The task is to find, among 10 crystals that contain germanium, one with a density of states near the Fermi level of 0.15 states/eV per atom, within 0.02 states/eV per atom. Candidates are calculated one by one with LDA in Elk. All structures come from an earlier relaxation with rev-vdW-DF2. The mean atomic mass is known for every candidate. It is given below:

```
candidate   structure  mean atomic mass (u)
WGe2           I4/mmm                 109.7
Ga2Ge2S5        P-3m1                  49.4
GaGe2SbTe5       P3m1                 108.3
Ge2Sn          I4/mmm                  88.0
GeSe2       CdI2 type                  76.9
Ga2Ge2Se5       P-3m1                  75.5
GeSn4C3          P3m1                  72.9
GeSn2C          P-6m2                  80.5
GeS         NiAs type                  52.3
GeSe        NiAs type                  75.8
```

Earlier results for crystals that contain germanium show that a higher mean atomic mass mostly goes with a higher density of states near the Fermi level. This guides the choice among these candidates.

1. First comes Ga2Ge2S5. The calculated density of states near the Fermi level is 0.11 states/eV per atom.
2. Too low. Next comes GeSn4C3, whose mean atomic mass is higher at 72.9 u. Its result is 0.24 states/eV per atom.
3. A straight line through the two latest results hits the target at a mean atomic mass of roughly 56.6 u. The best match left is GeS with 52.3 u. Its value is 0.14 states/eV per atom.

Its result meets the target of 0.15 states/eV per atom. This crystal is the answer.